Candidates: 16 crystals of space group Imm2. Wanted: a mean nearest-neighbour distance of 2.248 Å, tolerance 0.030 Å. The mean nearest-neighbour distance is computed candidate by candidate with vdW-DF-C09 in SIESTA 5.4.2.

Known mean atomic mass of each candidate:

```
candidate   mean atomic mass (u)
Si3GeC2                    30.15
ZrHfTiN3                   59.93
ZrHfW2Mo2                 138.22
Sr2IrS2O2                  66.23
Sr2RuS2O2                  53.20
TiReMo2S8                  56.87
Ta2AsP                    116.95
IrRu3                     123.86
VBrClO                     45.57
CuSi2P3                    35.44
BaSrHf2O6                  67.79
Mg2Zn2CdO5                 37.18
ZnCd4Te5                  115.30
Al3AsPN                    33.47
GeSn3C2                    75.46
In3Sb2As                  110.48
```

For crystals of space group Imm2, earlier results link mean atomic mass and mean nearest-neighbour distance. A higher mean atomic mass mostly means a larger mean nearest-neighbour distance. The next candidate is chosen on that basis.

Starting candidate: TiReMo2S8, with 2.398 Å.

Too high. So the next pick has a lower mean atomic mass. CuSi2P3, with 35.44 u, gives 2.245 Å.

Done. CuSi2P3, with 2.245 Å. Total: two runs.